We want to know at what pressure the mean nearest-neighbour distance of TiTaNb2N4 (P4/mmm) comes to 2.1235 Å, give or take 0.0006 Å. To find out, we run PBEsol in VASP. The settings we are able to run are 0, 1.5, 3, 4.5 and 6 GPa, and no others.

Our starting point is 0 GPa, with a result of 2.1346 Å. We know that pressure usually brings the atoms closer together. With the current value too high, that points towards 3 GPa, and the run there gives 2.1283 Å.

The last step went the right way but not far enough, so we go further, to 6 GPa. That gives 2.1221 Å. The runs at 3 GPa and 6 GPa bracket the target. We go to 4.5 GPa, between them, and get 2.1252 Å. Between 4.5 GPa and 6 GPa there is no further setting to try, and neither of them lands within the tolerance of the target. Of the two, 6 GPa comes closest with 2.1221 Å. If we draw a straight line between the results, 2.1235 Å is reached at about 5.3 GPa.